## Searching crystals that contain phosphorus for a wanted minimum optical phonon frequency

The task is to find, among 10 crystals that contain phosphorus, one with a minimum optical phonon frequency of 83.38 cm⁻¹ within 4.00 cm⁻¹. Each candidate is calculated in turn with PBEsol in the unnamed plane-wave code. Each candidate's mean atomic mass is listed here:

| candidate | structure | mean atomic mass (u) |
|---|---|---|
| Ga2In2SbP3 | Cm | 73.0 |
| Ga4SbAsP2 | Cm | 67.2 |
| GaIn2Sb2P | I-4m2 | 95.6 |
| NbAlPC | P3m1 | 40.7 |
| CsTi2PC | P4mm | 54.3 |
| CaPCN | R3m | 24.3 |
| AlIn2P2N | P3m1 | 55.4 |
| InNi2PO6 | R3 | 35.9 |
| Na4HgP2 | R-3m | 50.6 |
| B4SbAsP2 | Cm | 37.7 |

Guide for the choice: in earlier results for crystals that contain phosphorus, the minimum optical phonon frequency is mostly lower where the mean atomic mass is higher.

For Ga2In2SbP3, the first candidate, the calculation gives 32.77 cm⁻¹.

To bring the value up, NbAlPC is taken next, since its mean atomic mass is lower (40.7 u). The result is 156.66 cm⁻¹.

By a linear estimate from the last two results, the target lies at a mean atomic mass near 59.8 u. Closest among the rest is AlIn2P2N, at 55.4 u, which gives 44.13 cm⁻¹.

A straight line through the last two results puts the target at a mean atomic mass of about 50.3 u. Of the crystals left, Na4HgP2 comes nearest (50.6 u) and gives 49.14 cm⁻¹.

Result: no crystal found. From the results so far and the rule that guided the search, the wanted crystal should have a mean atomic mass between 40.7 u and 50.6 u, yet none of the untried candidates falls in that range. The closest result was that of Na4HgP2, with 49.14 cm⁻¹.